## Searching crystals of three elements for a given volume per atom

Which of 8 crystals of three elements has a volume per atom of 25.930 Å³, within 0.800 Å³? I calculate the volume per atom with PET-MAD-S 1.6 in UPET, one candidate at a time. I do not need to calculate the mean atomic mass. It is known for all candidates and listed here.

```
candidate  structure  mean atomic mass (u)
PbSeS         P4/nbm                   106
TiCrC2          R-3m                    31
ZrTa3C4        Pm-3m                    85
ScAl8Cu4      I4/mmm                    40
Sc2Hg3Sb4      P-43m                   131
Sc5GaN6         Amm2                    32
WMo3N4          P2/m                    66
GeSnTe2         C2/m                   112
```

Earlier results on crystals of three elements link a higher mean atomic mass to a larger volume per atom in most cases, and I rely on that when picking candidates. For TiCrC2, the first crystal I calculate, the result is 9.148 Å³. Too low, so the next candidate should have a higher mean atomic mass. I pick PbSeS, with 106 u, which gives 25.653 Å³. This candidate is the one I wanted, found after two runs.